Which share of In replaced by Ga brings AlIn3SbP3 (Cm) to the wanted lattice parameter c

Here is how I looked for the share of In replaced by Ga that brings the lattice parameter c of AlIn3SbP3 (Cm) to 13.488 Å, within 0.040 Å. All runs used PBEsol in VASP. The setup allows runs at 0, 16.7, 66.7, 83.3 and 100 %, but not at any other setting.

Starting at 0 %, the calculation gave 14.004 Å. After the first result came back too high at an end of the range, the search could only go one way. 16.7 % was next in line and returned 13.902 Å. A linear estimate from the last two runs gives about 84 %. Running at 83.3 %, the nearest setting available, gave 13.383 Å. Drawing a straight line through the last two results puts the target near 70 %, so I went to the closest setting, 66.7 %, and got 13.484 Å. Since that falls inside the tolerance, no further runs were needed. In total it took four runs.